**The substitution energy of lead-doped crystals and the search for a target value**

The aim was to find, among 13 lead-doped crystals, a crystal with a substitution energy of 3.0 eV within 0.3 eV. Calculations used r2SCAN in the unnamed plane-wave code, one candidate after another. The table below lists the distance to the site's neighbours of each candidate from earlier calculations.

```
candidate   crystal structure                      defect  mean distance to neighbours (Å)
Al2Ga4P5N                  C2  Pb-doped, cell of 36 atoms                           2.4587
Al2O3                     R3m  Pb-doped, cell of 35 atoms                           2.2853
Rh                        fcc  Pb-doped, cell of 27 atoms                           2.7542
SiO2                   P3_221  Pb-doped, cell of 27 atoms                           2.0259
Sc6In2CN                Fm-3m  Pb-doped, cell of 40 atoms                           3.2017
Ti4O5                    I4/m  Pb-doped, cell of 36 atoms                           2.4051
Ga2Ag2TeS3                 C2  Pb-doped, cell of 32 atoms                           2.7593
BaCaTi2O6                Amm2  Pb-doped, cell of 40 atoms                           2.8356
CuInS2                  P-4m2  Pb-doped, cell of 32 atoms                           2.7168
Y2O3                     Ia-3  Pb-doped, cell of 40 atoms                           2.3718
MgSc                CsCl type  Pb-doped, cell of 32 atoms                           3.1381
TiAl6Mo                  C2/m  Pb-doped, cell of 48 atoms                           2.9405
Cu3AsS4                Pmn2_1  Pb-doped, cell of 32 atoms                           2.8079
```

For lead-doped crystals, earlier results show that the substitution energy is mostly lower where the distance to the site's neighbours is larger. The search made use of this.

We began with Pb-doped Ti4O5, which gives 6.4 eV.

To lower the result, we chose Pb-doped Cu3AsS4, whose distance to the site's neighbours is larger (2.8079 Å). This gives 0.9 eV.

The linear estimate for the distance to the site's neighbours is 2.6541 Å. Among those left, Pb-doped CuInS2 is closest, at 2.7168 Å. Its value is 1.5 eV.

A straight line through the last two results points to a distance to the site's neighbours near 2.4891 Å. The nearest candidate left is Pb-doped Al2Ga4P5N (2.4587 Å), and it gives 3.0 eV.

With 3.0 eV, Pb-doped Al2Ga4P5N meets the target. This took four runs.